Out of 11 crystals of three elements, which one has a band gap of 1.1 eV, within 0.1 eV? We calculate band gap one candidate at a time with B3LYP in VASP. For the structures, we started from ones relaxed with PBE+D3(BJ).

The table below gives the mean atomic mass for all candidates, known in advance.

```
candidate  structure  mean atomic mass (u)
In2TeSe           Cm                   109
SbAsO3        P2_1/c                    49
Mo2Se3S        P-3m1                    77
In4Se3S         P3m1                    91
MgSnO3          P4mm                    38
SnPbO2          Pmma                    89
Hf2SeS3         P3m1                    89
Bi2TeSe2        R-3m                   141
NiICl            R3m                    74
Ge2SeS3           Cm                    53
ZrSeS          P-3m1                    67
```

Here's a helpful pattern: among crystals of three elements, the mean atomic mass and the band gap tend to move in opposite directions. A higher mean atomic mass mostly means a smaller band gap. Starting with SnPbO2, the result is 1.6 eV. Since the result is above the target, we pick In2TeSe with its higher mean atomic mass of 109 u. That gives 1.1 eV. That matches the target of 1.1 eV within the tolerance, so this crystal is the one we wanted.